In this exercise I search 10 crystals of space group Cm for a band gap of 4.88 eV, within 0.20 eV, calculating one candidate at a time with PBE0@PBE in GPAW. For the structures themselves I relied on a prior relaxation with PBEsol. The mean atomic mass of each candidate is already known and listed below.

```
candidate,mean atomic mass (u)
KPTeH2O3,31
Zn3CdTe4,102
MgSnO3,38
RbPTeH2O3,37
Zn2Cd2TeSe3,90
NaLaZr2O6,44
CsPTeH2O3,43
HfSiC2,58
Al6Sb3As2P,59
Y2SiGeO7,36
```

To pick candidates, I rely on what earlier results show for crystals of space group Cm: those with a higher mean atomic mass mostly have a smaller band gap.

I start with CsPTeH2O3. The calculation gives 4.47 eV.

Since the value is too low, I move to MgSnO3, whose mean atomic mass is lower at 38 u. The result is 4.06 eV.

Against the rule of thumb, MgSnO3 takes me further from the target. The mean atomic mass alone does not decide the result, and I go on. I need a higher value, so I go to a crystal with a lower mean atomic mass. For KPTeH2O3, with 31 u, I get 4.82 eV.

This is the crystal I was looking for, so the search ends after three runs.